The goal is to find the strain along [11-20] under uniaxial stress that brings the volume per atom of AlGaIn2O6 (R3) to 10.575 Å³, with a tolerance of 0.009 Å³. Each run is a PBEsol calculation in VASP. In this exercise, calculations are limited to -3, -1.5, 0, +1.5 and +3 %.

Starting at 0 %, we obtain 10.646 Å³. The current value is too high. We know that stretching a crystal usually gives it more volume. That points to -1.5 % as the next setting, and it gives 10.592 Å³.

The result moved the right way without reaching the target. A run further on, at -3 %, gives 10.546 Å³. No setting reaches the target. The neighbouring settings -3 % and -1.5 % give results on either side of 10.575 Å³, but neither is within the tolerance. The closest is -1.5 %, with 10.592 Å³. A straight line between the two results reaches 10.575 Å³ at about -2.1 %.